We ask at which biaxial strain in the (0001) plane the volume per atom of ZnCdSeS (P3m1) reaches 25.17 Å³, within 0.05 Å³, and answer this with PBE calculations in VASP 6.6.1. Runs are available at -1, 0, +1 and +2 % and at no other settings.

A first run at 0 % returns 24.84 Å³. The value so far is too low. Since stretching a crystal usually gives it more volume, the next run moved to +1 %, which gave 25.16 Å³. This is within the tolerance of the target value, so the search ends here after two runs.